The question is which of 11 crystals that contain niobium has a density of 6.010 g/cm³, within 0.400 g/cm³. The density is calculated one candidate at a time with PBEsol in GPAW.

The table below lists the mean atomic mass of each candidate, which is already known.

| candidate | structure | mean atomic mass (u) |
|---|---|---|
| Nb3S4 | P6_3/m | 58.1 |
| Nb6AlGa | P-4m2 | 81.8 |
| NbW3O8 | Cmmm | 64.4 |
| NbTeO | Pmn2_1 | 78.8 |
| Zr2Nb3CN4 | Immm | 52.9 |
| Nb2CN | Cmmm | 53.0 |
| TiNb4AlC2 | P-6m2 | 58.8 |
| TaNbW2 | P2/m | 160.4 |
| NbAsO4 | P-4m2 | 38.6 |
| Nb6CN2 | P-3m1 | 66.4 |
| TaNbW2 | P4mm | 160.4 |

Within crystals that contain niobium, the mean atomic masses and densities from earlier results mostly rise together. A higher mean atomic mass thus points to a higher density. This guides which candidate is tried next.

We start with NbTeO. The calculation gives 7.465 g/cm³. Too high, so we move to a lower mean atomic mass. The candidate is NbW3O8, at 64.4 u. The calculation yields 9.571 g/cm³. For NbW3O8, the result went the wrong way. The mean atomic mass alone does not determine the outcome. Since the value is too high, we look for a lower mean atomic mass. NbAsO4 has 38.6 u. It gives 5.939 g/cm³. This is the crystal that was looked for. No further candidates need to be checked.